Searching among films that contain lead for a target ionisation energy

For a set of 10 films that contain lead, the task is to find one with an ionisation energy of 4.361 eV, within 0.070 eV. Candidates are calculated one by one with PBEsol in GPAW 26.7.0. The crystal structures had been relaxed with PBE before these calculations. Earlier calculations provide the band gap of each candidate, as listed below.

| candidate | crystal structure | film | band gap (eV) |
|---|---|---|---|
| GePb(110) | zinc blende | 4.6 Å | 0.373 |
| SrPbTe2(11-20) | R-3m | 4.7 Å | 2.192 |
| Ba2PbO4(001) | I4/mmm | 20.1 Å | 1.210 |
| SiPbC2(11-20) | R3m | 6.8 Å | 0.193 |
| Cs2PbCl6(111) | Fm-3m | 12.5 Å | 1.525 |
| PbS(110) | rock salt | 4.2 Å | 1.739 |
| TiSnPb2O6(100) | I4/m | 11.4 Å | 1.894 |
| Pb2SeS(11-20) | R-3m | 4.3 Å | 1.623 |
| SnPbSe2(100) | P4/nmm | 6.5 Å | 0.570 |
| Pb3TeSeS(11-20) | P3m1 | 6.6 Å | 0.664 |

The choice was guided by earlier results for films that contain lead, among which those with a larger band gap mostly also have a higher ionisation energy.

For the first candidate, SiPbC2(11-20), the result is 3.793 eV. Because this is too low, we move to a larger band gap and calculate Pb3TeSeS(11-20), whose band gap is 0.664 eV. This gives 4.707 eV. A straight line through the last two results puts the target at a band gap of about 0.486 eV. Of the remaining candidates, SnPbSe2(100) comes nearest (0.570 eV), and it gives 4.458 eV. Too high, so a crystal with a smaller band gap is tried: GePb(110), at 0.373 eV, which gives 4.331 eV. The result matches the target of 4.361 eV within the tolerance, so this crystal is the one sought.